# Finding a given maximum zone-centre phonon frequency without LO shift among crystals of space group P2/m that contain sulfur

Candidates: 8 crystals of space group P2/m that contain sulfur. Target maximum zone-centre phonon frequency without LO shift 349.78 cm⁻¹ ± 1.00 cm⁻¹. One calculation per candidate, rev-vdW-DF2, CP2K. Bulk modulus for each candidate, from earlier calculations:

```
candidate  bulk modulus (GPa)
TiPtSe2S2                38.4
PtSnSe2S2                40.1
PtSnS4                   44.2
PtMoS4                   53.6
HfPtSe2S2                38.6
HfNbS4                   46.6
WSnS4                    40.7
HfPtS4                   40.9
```

Previous results for crystals of space group P2/m that contain sulfur: higher bulk modulus, mostly higher maximum zone-centre phonon frequency without LO shift. Used to order the candidates.

1. The first candidate, HfPtSe2S2, gives 318.80 cm⁻¹.
2. This is too low, so the next candidate has a higher bulk modulus: HfNbS4, with 46.6 GPa. It gives 350.23 cm⁻¹.

This is the crystal sought. Search closed.